We look for a crystal with a density of 11.5 g/cm³, give or take 0.3 g/cm³, among 15 crystals that contain nickel. The calculations use PBEsol in Quantum ESPRESSO and are done for one candidate at a time.

We already know the mean atomic mass of all candidates:

```
candidate	structure	mean atomic mass (u)
Ti2ZnNi	P4/mmm	55.0
NiRu	P-3m1	79.9
Co2Ni	I4/mmm	58.9
HfTiNi2Si2	P-4m2	66.7
Fe3Ni	Cmmm	56.6
LiAl2Ni	Heusler	29.9
NiRuGe2	P2_1/m	76.3
HfNi2	cubic Laves	98.6
Al3Ni2Pt	Cmmm	65.6
FeCoNi2	F-43m	58.0
Mn2FeNi3	Pmmm	57.0
Al3NiCu	P3m1	40.6
Mn2FeNi9	Cmmm	57.8
CoNiSi2Ge2	R-3m	53.2
AlCoNiPt	P4mm	84.9
```

For crystals that contain nickel, earlier results suggest that the density tends to be higher when the mean atomic mass is higher. We let this guide the search.

1. Our first choice is NiRu, which gives 11.0 g/cm³.
2. Too low. We therefore choose AlCoNiPt, whose mean atomic mass is higher (84.9 u), and find 11.6 g/cm³.

Since this crystal meets the target, the search is finished after two runs.